Search over pressure for a chosen change in volume per atom of Mg2Zn3O5 (R3m)

Goal: find the pressure that brings the change in volume per atom of Mg2Zn3O5 (R3m) to -5.00 %, give or take 0.20 %. Method: rigid-ion Morse, code: LAMMPS. Only 2, 4, 6 and 8 GPa are available as settings for a run.

Our first setting is 4 GPa. It gives -2.66 %.

Above target. To learn which way the value moves, we run at 8 GPa as well and obtain -4.93 %.

That is within the tolerance, so the search ends here.